## Identifying a crystal with a given band gap among crystals that contain antimony

The task is to find, among 9 crystals that contain antimony, a crystal whose band gap is 0.706 eV, within 0.050 eV. Each candidate is calculated in turn with r2SCAN as implemented in the unnamed plane-wave code. For all candidates, the mean atomic mass is known in advance, as given in the following table.

| candidate | mean atomic mass (u) |
|---|---|
| Ga2In4Sb5P (P3m1) | 103.21 |
| Ni2SbAs (P-6m2) | 78.52 |
| InAlSb2 (Pmn2_1) | 96.33 |
| Ga7SbAs8 (Pm) | 75.57 |
| Al4SbAs2P (Cm) | 51.31 |
| AlGa5Sb6 (P3m1) | 92.18 |
| GaInSb2 (R-3m) | 107.02 |
| NiSb (NiAs type) | 90.23 |
| Al4Sb3As (P-43m) | 68.52 |

For crystals that contain antimony, earlier results indicate that the band gap is mostly smaller when the mean atomic mass is higher. The search makes use of this. The first candidate is NiSb, with a band gap of 0.000 eV. The result lies below the target. Moving to a lower mean atomic mass, we calculate Ga7SbAs8 (mean atomic mass 75.57 u) and find 0.000 eV. This is too low, so a crystal with a lower mean atomic mass comes next: Al4SbAs2P, whose mean atomic mass is 51.31 u. It gives 1.218 eV. With the result above the target, we continue with Al4Sb3As, whose mean atomic mass is higher at 68.52 u. It gives 1.153 eV. The search ends here without a match for the target of 0.706 eV. The results obtained so far, read alongside the guiding rule, indicate that the wanted crystal should have a mean atomic mass between 68.52 u and 75.57 u. No candidate that remains untried has a mean atomic mass in this interval. Of the crystals computed, Al4Sb3As came closest, with a value of 1.153 eV.